At which biaxial strain in the (111) plane does the in-plane stress of Ga (I-43d) reach 0.33 GPa, within 0.06 GPa? r2SCAN calculations in VASP 6.6.1 are used to find out. The accessible settings are limited to -1, -0.5, +0.5 and +1 %.

A first calculation at -0.5 % returns -0.37 GPa. The value so far is too low. Since more stretching needs more tensile stress, the next run uses +1 %, which gives 0.37 GPa. With the result this close to 0.33 GPa, within the tolerance, no further runs are needed. The search took two runs. Between the runs, interpolation gives about +0.919 % for exactly 0.33 GPa.